Searching crystals of space group R-3m for a given elastic constant C11

There are 16 candidates, all crystals of space group R-3m. The goal is an elastic constant C11 of 327.23 GPa, with a tolerance of 10.00 GPa. Calculations use PET-OMAD-S in UPET, one crystal at a time. Earlier calculations give the mean nearest-neighbour distance of each candidate:

| candidate | mean nearest-neighbour distance (Å) |
|---|---|
| Ba2CuIO2 | 2.35 |
| Na4TlBrCl4 | 2.87 |
| TaAgP2 | 2.58 |
| NbAuN2 | 2.04 |
| In2TeS | 2.89 |
| CdPbS2 | 2.78 |
| BaPb3Se2S2 | 3.04 |
| InWO2 | 2.30 |
| ZnSiN2 | 1.98 |
| AuPt | 2.79 |
| Lu4Ag2AuPt | 2.97 |
| Ba2PI | 3.29 |
| V2O3 | 1.76 |
| Hf5Al2C3 | 2.39 |
| Nb3Al3N8 | 1.97 |
| Li4Au | 2.78 |

For crystals of space group R-3m, mean nearest-neighbour distance and elastic constant C11 tend to move in opposite directions. Earlier results show a larger mean nearest-neighbour distance mostly paired with a lower elastic constant C11. This steers the choice.

Candidate one is Lu4Ag2AuPt. Result: 145.99 GPa.

The value lies below the target. A candidate with a smaller mean nearest-neighbour distance is needed. Hf5Al2C3, at 2.39 Å, gives 279.04 GPa.

A straight line through the last two results points to a mean nearest-neighbour distance of roughly 2.18 Å. Among those left, InWO2 is nearest with 2.30 Å. Its result is 151.53 GPa.

The rule of thumb fails for InWO2. The result moved away from the target. The mean nearest-neighbour distance is only a partial guide. Since that falls short, we go for a smaller mean nearest-neighbour distance. Nb3Al3N8, with a mean nearest-neighbour distance of 1.97 Å, gives 335.55 GPa.

This is the crystal that was looked for. The search took four runs.